The aim was to identify the pressure at which ZnSe (zinc blende) has a longitudinal speed of sound of 4.37 km/s, within 0.01 km/s. To this end, PET-OMAD-S calculations were carried out with UPET. The available settings are restricted to 0, 1, 2 and 3 GPa.

A value of 4.48 km/s resulted from the initial run at 3 GPa. The first run sat at the edge of the available settings and exceeded the target. The search therefore moved inward to 2 GPa, where the result was 4.43 km/s.

A linear estimate from the previous two runs suggests 0.8 GPa. Accordingly, 1 GPa was chosen as the nearest available setting, yielding 4.37 km/s. The deviation from the target of 4.37 km/s is smaller than the tolerance, and the search was stopped at this point.